## Selection by ionisation energy among films with (100) faces

Among 9 films with (100) faces, one with an ionisation energy of 4.854 eV, within 0.090 eV, is sought. The ionisation energy is calculated for one candidate at a time at the PBEsol level with Quantum ESPRESSO 7.5. The following table lists the candidates together with their band gap, taken from earlier calculations.

```
candidate,crystal structure,film,band gap (eV)
Ga3Sb2P(100),Imm2,8.3 Å,0.751
YCrO3(100),Pnma,5.5 Å,0.395
LaYV2O8(100),I-4m2,7.3 Å,3.128
Al2Ga2InAs5(100),I-4m2,8.1 Å,0.873
ScGaN2(100),Pmn2_1,10.0 Å,2.441
Mg3Br4F2(100),I4/mmm,3.9 Å,2.629
Al3In2As5(100),I-4m2,8.3 Å,0.954
Si3Sn(100),P2/m,"11.4 Å, H-capped",0.427
GaIn2P3(100),I-4m2,4.0 Å,1.468
```

Earlier results for films with (100) faces show that a larger band gap mostly goes with a higher ionisation energy, and this trend is used to guide the choice of candidates.

YCrO3(100) is calculated first and gives 3.801 eV. The value falls short of the target, so a candidate with a larger band gap is chosen. For GaIn2P3(100) (1.468 eV), 5.346 eV is obtained. Taking a straight line through the preceding two results, a band gap near 1.126 eV is predicted. Among the remaining crystals, Al3In2As5(100) (0.954 eV) is nearest and yields 5.128 eV. The value exceeds the target, so a candidate with a smaller band gap is chosen. For Ga3Sb2P(100) (0.751 eV), 4.791 eV is obtained. The target of 4.854 eV is thus met by this crystal, and no further candidates were examined.